Searching crystals of the CsCl type that contain molybdenum for a target lattice parameter a

Which of 8 crystals of the CsCl type that contain molybdenum has a lattice parameter a of 3.2296 Å, within 0.0100 Å? To find out, we calculate the lattice parameter a with PBE in Quantum ESPRESSO 7.5 for one candidate after another.

The following table lists the known mean atomic mass of each candidate.

| candidate | mean atomic mass (u) |
|---|---|
| WMo | 139.90 |
| FeMo | 75.90 |
| NbMo | 94.43 |
| TaMo | 138.45 |
| MoSb | 108.86 |
| InMo | 105.38 |
| CoMo | 77.44 |
| NiMo | 77.32 |

The choice is guided by what earlier results show for crystals of the CsCl type that contain molybdenum: where the mean atomic mass is higher, the lattice parameter a is mostly larger as well.

Starting with CoMo, we obtain 3.0010 Å. Since the value falls short of the target, MoSb was taken next because of its higher mean atomic mass of 108.86 u. The result is 3.3227 Å. The last two results, joined by a straight line, suggest a mean atomic mass of about 99.77 u. Among those left, NbMo (94.43 u) is closest. The result is 3.2264 Å. NbMo meets the target with 3.2264 Å. The search took three runs.